At what strain along [0001] under uniaxial stress does the mean nearest-neighbour distance of ScAl2N3 (P3m1) come to 1.9451 Å, within a tolerance of 0.0020 Å? This is settled by calculations at the PBEsol level in Quantum ESPRESSO. Calculations are, however, available only at 0, +1, +2 and +3 %, so the answer must be drawn from these settings alone.

The calculation at 0 % returns 1.9251 Å. Because stretching a crystal usually moves its atoms apart, a value that is too low indicates which side of the range to explore. The next run, at +1 %, yields 1.9330 Å. A linear estimate from the last two points places the target near +2.5 %, so the next run is at +3 %, the closest setting available. It gives 1.9505 Å. Taking the last two results to lie on a straight line gives an estimate of about +2.4 %, and the run is made at the nearest available setting, +2 %. It gives 1.9415 Å. Although the target of 1.9451 Å is bracketed by the results for +2 % and +3 %, two neighbouring settings, it is not matched within the tolerance by either. The best available is +2 %, at 1.9415 Å. A linear estimate places the target at about +2.4 %.